We search 13 crystals of four elements for an effective hole mass of 1.3 mₑ, within 0.1 mₑ. The calculations use r2SCAN+rVV10 in VASP. One candidate is done at a time. The crystal structures were relaxed beforehand with a different method, PBE.

From earlier calculations, the minimum direct gap is known for every candidate. It is listed below.

```
candidate    structure  minimum direct gap (eV)
NaLaW2O8           I-4                      4.5
LaScSb2O6          R3m                      3.8
NaCaLaCl6         P312                      5.0
SnPb4SeS4         I4mm                      0.5
Ge5SnTe4Se2         Cm                      0.7
LuYAl2O6        P4/mmm                      3.7
SiGeSn2O8           Pm                      1.8
ZrTiPb2O6         Amm2                      2.7
AlGa3InAs5         R3m                      0.4
LaLuAl2O6        I-42m                      4.3
LaYAl2O6        P4/mmm                      3.7
NaCaLaBr6         P312                      4.2
Mg3CdTe3S         Pmm2                      1.9
```

Earlier data on crystals of four elements help here. Those with a larger minimum direct gap tend to have a larger effective hole mass. So the minimum direct gap points to the next candidate. First candidate: Ge5SnTe4Se2, giving 0.2 mₑ. Since the result is too low, the next candidate has a larger minimum direct gap. This is ZrTiPb2O6, with 2.7 eV. Its result: 0.6 mₑ. The value falls short. The choice moves to a larger minimum direct gap: NaCaLaBr6, at 4.2 eV. It gives 1.3 mₑ. The tolerance is met, so this is the crystal we wanted.